## Candidate search by mean nearest-neighbour distance across crystals that contain magnesium

Question: which of 13 crystals that contain magnesium has a mean nearest-neighbour distance of 3.034 Å, within 0.040 Å? The mean nearest-neighbour distance is calculated for one candidate at a time with PET-MAD-S 1.6 in UPET.

For guidance, the table gives the already known mean atomic mass of every candidate.

| candidate | structure | mean atomic mass (u) |
|---|---|---|
| Mg2CuAuSn2 | P-4m2 | 91.09 |
| MgSc2 | P6_3/mmc | 38.07 |
| Mg2AlAgS4 | I-42m | 38.96 |
| Mg3CdS4 | P3m1 | 39.20 |
| MgRh2O4 | spinel | 42.02 |
| Y2MgSb2 | P4/mbm | 89.13 |
| MgGeAs2 | P3m1 | 61.69 |
| BaSrMg2 | Cm | 68.39 |
| MgZnTl2H6 | Fm-3m | 50.45 |
| Mg2GaAgS4 | Pmn2_1 | 44.31 |
| MgCu2SnS4 | I-42m | 49.79 |
| Mg4HfN4 | P-43m | 36.86 |
| MgZn2O3 | I-4m2 | 33.84 |

Among crystals that contain magnesium, a higher mean atomic mass has mostly gone with a larger mean nearest-neighbour distance in earlier results, and the search uses this as a guide.

MgZn2O3 was calculated first and gives 1.970 Å. With the result too low, the search moves to Y2MgSb2, whose mean atomic mass is 89.13 u, a higher value. It yields 3.044 Å. At 3.044 Å, Y2MgSb2 satisfies the target in two runs.